Crystals of three elements: locating a target maximum zone-centre phonon frequency without LO shift

The task is to find a crystal with a maximum zone-centre phonon frequency without LO shift of 401 cm⁻¹, within 20 cm⁻¹, among 15 crystals of three elements. The maximum zone-centre phonon frequency without LO shift of each candidate is computed separately with PBEsol in GPAW 26.7.0. The mean nearest-neighbour distance of each candidate is known from earlier calculations and is listed below.

```json
[
  {"candidate": "Mg2AsCl", "structure": "R3m", "mean nearest-neighbour distance (Å)": 2.531},
  {"candidate": "TaCoRu2", "structure": "P4/mmm", "mean nearest-neighbour distance (Å)": 2.669},
  {"candidate": "ZrTiC2", "structure": "P4/mmm", "mean nearest-neighbour distance (Å)": 2.244},
  {"candidate": "RbCdSb", "structure": "P4/nmm", "mean nearest-neighbour distance (Å)": 3.173},
  {"candidate": "Ga3Sb2As", "structure": "Imm2", "mean nearest-neighbour distance (Å)": 2.529},
  {"candidate": "HfSnO3", "structure": "cubic perovskite", "mean nearest-neighbour distance (Å)": 2.227},
  {"candidate": "NbPtSi", "structure": "half-Heusler", "mean nearest-neighbour distance (Å)": 2.574},
  {"candidate": "LiPd2Sn", "structure": "Heusler", "mean nearest-neighbour distance (Å)": 2.710},
  {"candidate": "CaMgS2", "structure": "P4/mmm", "mean nearest-neighbour distance (Å)": 2.720},
  {"candidate": "Sc2Si2O7", "structure": "Fd-3m", "mean nearest-neighbour distance (Å)": 1.849},
  {"candidate": "MgHgSe2", "structure": "P3m1", "mean nearest-neighbour distance (Å)": 2.602},
  {"candidate": "Al4GaAs5", "structure": "I-4", "mean nearest-neighbour distance (Å)": 2.461},
  {"candidate": "Al4CuRu", "structure": "R-3m", "mean nearest-neighbour distance (Å)": 2.502},
  {"candidate": "Al2CuIr", "structure": "P-6m2", "mean nearest-neighbour distance (Å)": 2.576},
  {"candidate": "WMoSi4", "structure": "Cmmm", "mean nearest-neighbour distance (Å)": 2.594}
]
```

The choice is guided by a trend seen in earlier results for crystals of three elements: a larger mean nearest-neighbour distance mostly comes with a lower maximum zone-centre phonon frequency without LO shift. A first calculation, for WMoSi4, yields a maximum zone-centre phonon frequency without LO shift of 446 cm⁻¹. The result exceeds the target. We therefore choose TaCoRu2, whose mean nearest-neighbour distance is larger (2.669 Å), and obtain 224 cm⁻¹. This is too low, so a crystal with a smaller mean nearest-neighbour distance is tried next: MgHgSe2, whose mean nearest-neighbour distance is 2.602 Å. It gives 270 cm⁻¹. The search for a crystal with 401 cm⁻¹ ends without a match. The rule and the results so far place the required mean nearest-neighbour distance between 2.594 Å and 2.602 Å. No untried candidate has mean nearest-neighbour distance in this range. The closest of the computed values was that of WMoSi4, namely 446 cm⁻¹.